The biaxial strain in the (001) plane is sought at which RuWO4 (Cmmm) has a density of states near the Fermi level of 0.615 states/eV per atom, within 0.008 states/eV per atom, using calculations with PBE in GPAW 26.7.0. Calculations are available only at -2.4, -1.2, 0, +1.2 and +2.4 %.

A first calculation at -1.2 % gives 0.523 states/eV per atom. Since the value is too low and one run leaves the direction open, the next run is at 0 %, giving 0.475 states/eV per atom. Drawn through the last two runs, a straight line meets the target at about -3.5 %. The next run is at -2.4 %, the nearest setting, and gives 0.609 states/eV per atom. The search thus ends after three runs, the target of 0.615 states/eV per atom being met within the tolerance.